Target: an electron affinity of 4.43 eV, within 0.05 eV, among 10 films that contain arsenic. Method: PBE in Quantum ESPRESSO, one candidate per run. The band gap of each candidate is known from earlier calculations and is listed in the table below.

```
candidate           crystal structure                     film  band gap (eV)
Al2Ga2SbAs3(11-20)                R3m                    6.2 Å          0.279
Ga2BiAs(11-20)                   P3m1                    6.5 Å          0.286
AlGa3Sb2As2(11-20)               P3m1                    8.4 Å          1.057
Cd2As2O7(110)                    C2/m                   11.1 Å          1.832
Ga4SbAsP2(11-20)                    –   8 Å, As at the surface          1.248
Ga2AsN(11-20)                    P3m1                    3.6 Å          2.007
InAs(110)                 zinc blende                    4.4 Å          1.490
Ga3As2N(100)                     Imm2                    3.8 Å          1.885
AlGaInAs3(010)                      –  10 Å, As at the surface          0.807
In4SbAsP2(010)                     Cm                    6.6 Å          0.557
```

In earlier results for films that contain arsenic, those with a larger band gap mostly had a smaller electron affinity. This trend is used to decide which candidate to try next. Starting with Ga4SbAsP2(11-20), the calculated electron affinity is 3.91 eV. Because the last result falls short of the target, AlGaInAs3(010) is taken next for its smaller band gap of 0.807 eV. Its result is 4.14 eV. The result lies below the target, which points to a smaller band gap. The next candidate is In4SbAsP2(010), with 0.557 eV, and it gives 4.41 eV. This value satisfies the tolerance, and the search among the crystals stops with this one.